**Which biaxial strain in the (11-20) plane gives AlBN2 (R3m) the wanted phonon-limited hole mobility at 300 K normal to the strained plane**

I search for the biaxial strain in the (11-20) plane at which the phonon-limited hole mobility at 300 K normal to the strained plane of AlBN2 (R3m) comes to 26.6 cm²/(V s), accepting a deviation of 2.0 cm²/(V s). Each run is a PBEsol calculation in Quantum ESPRESSO 7.5. The mobility also draws on other calculations: HSE06 bands from VASP, and GGA electron–phonon couplings from Quantum ESPRESSO. Runs are only possible at -3, -2, -1 and 0 %.

I start at 0 %, which gives 52.8 cm²/(V s). Starting from the extreme setting gave a value that is too high, so I move inward to −1 %. The result is 34.5 cm²/(V s). The last step went the right way but not far enough, so I go on to −2 %. It gives 26.6 cm²/(V s). This satisfies the tolerance, so no further run is needed.